In this section, the strain along [100] under uniaxial stress was sought at which the density of NiPtIr2Si4 (Pm) reached 10.84 g/cm³ to within 0.01 g/cm³. The runs were made with PBE in SIESTA 5.4.2. Calculations could be performed at -1.2, 0, +1.2 and +2.4 %, and at these settings alone.

The search began at 0 %, where the value came out at 10.89 g/cm³.

So far the result had been too high. It is known that stretching a crystal usually lowers its density. The search therefore moved to +1.2 %, and this gave 10.84 g/cm³.

This lay within the tolerance of the target, and the search ended there after two runs.